Selecting among crystals that contain indium by their minimum direct gap

This page records a search among 13 crystals that contain indium for a minimum direct gap of 1.80 eV (tolerance 0.06 eV). Each candidate was calculated individually with PW91 as implemented in GPAW 26.7.0.

Earlier calculations provide the mean nearest-neighbour distance for every candidate, as given in the following table.

\begin{tabular}{lrr}
\hline
candidate & structure & mean nearest-neighbour distance (Å) \\
\hline
AlIn2P3 & I-4m2 & 2.4843 \\
AlInAsP & Pmm2 & 2.4730 \\
GaInO3 & R-3 & 2.0245 \\
ScInN2 & P4/mmm & 2.2942 \\
Al2InSb2As & I-4m2 & 2.6371 \\
AlGaInP3 & P3m1 & 2.4157 \\
Ca2InAgO4 & P4/mmm & 2.1707 \\
Al2GaInP4 & P3m1 & 2.4104 \\
AlIn2N3 & I-4m2 & 2.0528 \\
Sc2AlInN4 & P3m1 & 2.0362 \\
AlGaIn2O6 & P-6m2 & 1.9881 \\
InAlSb2 & R3m & 2.7284 \\
InP & zinc blende & 2.5734 \\
\hline
\end{tabular}

Earlier results for crystals that contain indium show that those with a larger mean nearest-neighbour distance mostly have a smaller minimum direct gap. This tendency guides the choice of the next candidate.

The first candidate is AlIn2P3, whose minimum direct gap comes out as 1.13 eV. The next candidate is Ca2InAgO4, selected for its smaller mean nearest-neighbour distance of 2.1707 Å, since the previous value was too low. Its result is 1.79 eV. The result falls within the tolerance, so this crystal is the one that was looked for, and the search ends after two runs.